**Finding the share of S replaced by Se that gives ZrHf3S8 (single layer) a target lattice parameter b**

Target: a lattice parameter b of 12.9285 Å for ZrHf3S8 (single layer), within 0.0200 Å. Setting varied: share of S replaced by Se. Each run is calculated with PET-OMat-S+D3(BJ) in UPET. The set of permitted settings is limited to 0, 12.5, 62.5, 75 and 100 %.

The search starts at 0 %, where the result is 12.5447 Å.

Only settings on one side of the first run remain, since that run sat at the end of the range and fell below the target. Running 12.5 % gives 12.5911 Å.

The result moved toward the target but fell short, so the next run is at 62.5 %, further on. It gives 12.7794 Å.

The last step went the right way but not far enough. The next run goes further, to 75 %, and gives 12.8276 Å.

The last step was in the right direction but short of the target. The run at 100 % yields 12.9335 Å.

The run at 100 %, with 12.9335 Å, meets the target of 12.9285 Å. In total the search needed five runs.

Exactly 12.9285 Å would follow at about 98.8 %, by interpolation between the runs.